**Finding the strain along a shortest lattice vector under uniaxial stress that gives ZrS2 (single layer) a target band gap**

Which strain along a shortest lattice vector under uniaxial stress gives ZrS2 (single layer) a band gap of 1.561 eV, within 0.001 eV? We address this with SCAN calculations in GPAW 26.7.0. The geometries come from an earlier relaxation with PBE. Calculations are available only at -1.5, -0.75, 0, +0.75 and +1.5 %.

The first run, at 0 %, gives 1.556 eV. The result lies below the target. A second run at -1.5 % is needed to find the direction. It yields 1.409 eV. The change moved away from the target. The next run is on the opposite side, at +0.75 %. This yields 1.559 eV. The direction is correct and the distance is not yet sufficient. A run at +1.5 % returns 1.564 eV. No available setting meets the target. The neighbouring settings +0.75 % and +1.5 % bracket 1.561 eV, but both miss the tolerance. +0.75 % comes closest and gives 1.559 eV. A straight line between the two results crosses the target near +1.05 %.